The question is which of 10 crystals that contain tantalum has a formation energy of -0.17 eV/atom within 0.04 eV/atom. To answer it, we calculate the formation energy with PET-MAD-S 1.6 in UPET 0.3.1, taking the candidates one by one. Earlier calculations provide the mean nearest-neighbour distance for each of the candidates, and we collect these values in the table that follows.

```
candidate  structure  mean nearest-neighbour distance (Å)
Ta5W3           P2/m                               2.7744
Hf2TaC3         Immm                               2.2648
TaW2N3         P-6m2                               2.1889
TiTa5C6         Cmmm                               2.2014
Ta3NbC2         P3m1                               2.1923
TaNb6P7         R-3m                               2.4889
TaMo3          Fm-3m                               2.7599
TaNbAs2         Imm2                               2.6180
TaAs         WC type                               2.6206
YTaPb2F12       C222                               2.1129
```

Within crystals that contain tantalum, earlier results show that a higher formation energy is mostly found together with a larger mean nearest-neighbour distance, and we let this guide the choice. For the first candidate, TaNbAs2, the formation energy comes to -0.71 eV/atom. As the last result is too low, we pick Ta5W3, whose mean nearest-neighbour distance of 2.7744 Å is larger, and find -0.07 eV/atom. If we draw a straight line through the last two results, the target falls at a mean nearest-neighbour distance of roughly 2.7500 Å. The closest remaining candidate is TaMo3, at 2.7599 Å, which yields -0.11 eV/atom. As the last result is too high, we pick TaAs, whose mean nearest-neighbour distance of 2.6206 Å is smaller, and find -0.63 eV/atom. So the search comes to an end without finding the crystal. If the guiding rule holds, its mean nearest-neighbour distance ought to lie between 2.6206 Å and 2.7599 Å, and the results gathered so far agree with that, but no candidate we have not yet tried has a mean nearest-neighbour distance in this range. The closest value we obtained was -0.11 eV/atom, for TaMo3.